## A search among films with (010) faces that contain nitrogen for a given ionisation energy

This page tracks a search through 10 films with (010) faces that contain nitrogen for an ionisation energy of 5.20 eV within 0.10 eV, with each candidate calculated separately in Quantum ESPRESSO 7.5 at the PBEsol level.

Below is the band gap of every candidate as obtained in earlier calculations.

```
candidate           crystal structure                    film  band gap (eV)
Al2In3As4N(010)                   R3m                   8.1 Å          0.779
Sc3In2N5(010)                    Immm                   4.5 Å          1.445
Zr3Si3Br2N6F4(010)                  –  7 Å, Br at the surface          2.769
TiSiN2O(010)                       Cc                   8.7 Å          1.769
Zr3Si3N6Cl2F4(010)                  –  7 Å, Cl at the surface          2.745
GaAl3N4(010)                       Cm                   4.7 Å          1.830
YSc2N3(010)                      Immm                   4.6 Å          0.418
NbNO(010)                      P2_1/c                  10.0 Å          0.822
ScAlN2(010)                      C2/m                   6.0 Å          1.236
Al3Ga2P4N(010)                     Cm                   5.6 Å          0.626
```

For films with (010) faces that contain nitrogen, earlier results suggest that the band gap and the ionisation energy mostly rise together, so those with a larger band gap tend to have a higher ionisation energy. This guides the choice.

A first calculation for NbNO(010) gives an ionisation energy of 3.13 eV. Below target. A candidate with a larger band gap is taken: Zr3Si3N6Cl2F4(010), band gap = 2.745 eV, giving 5.91 eV. That is too high, so a crystal with a smaller band gap is next: GaAl3N4(010), whose band gap is 1.830 eV. It gives 5.48 eV. From a straight line through the previous two points, the target should correspond to a band gap near 1.234 eV. ScAlN2(010), with 1.236 eV, is the closest candidate left and comes out at 3.90 eV. A straight line through the last two results puts the target at a band gap of about 1.725 eV. Of the remaining candidates, TiSiN2O(010) comes nearest with 1.769 eV, and it gives 5.14 eV. This crystal therefore fulfils the search, which ends after five runs.